## Searching among crystals that contain aluminium for a given c-axis lattice thermal conductivity at 300 K

Among 13 crystals that contain aluminium, we look for one whose c-axis lattice thermal conductivity at 300 K is 32 W/(m K), allowing 3 W/(m K). Each candidate's c-axis lattice thermal conductivity at 300 K is calculated in turn using PET-MAD-S 1.6 in UPET 0.3.1. For reference, the table lists the transverse speed of sound of each candidate, taken from earlier calculations.

```
candidate,transverse speed of sound (km/s)
Al2GaP3 (I-4m2),4.04
AlIn2AsP2 (P3m1),2.70
LiAlGeO4 (I-4),3.33
InAlSb2 (R3m),2.13
AlIn2N3 (I-4m2),3.57
Al2BSbP2 (P3m1),3.89
Al2GaIn2P5 (R3m),3.22
AlB2N3 (I-4m2),8.17
ScAl2GaN4 (P-42m),4.71
Al2GaIn2Sb5 (R3m),2.15
Al2GaP3 (P3m1),4.04
Al4GaN5 (R-3m),6.24
AlGa4As2P3 (R3m),3.24
```

Earlier results for crystals that contain aluminium show that those with a higher transverse speed of sound mostly have a higher c-axis lattice thermal conductivity at 300 K, and we use this to guide the choice of the next candidate.

The search starts with LiAlGeO4, for which the result is 17 W/(m K). The result is too low, so we pick Al2GaP3 (I-4m2), which has a higher transverse speed of sound of 4.04 km/s. Its calculation gives 33 W/(m K). We have therefore found the crystal in question and can stop here.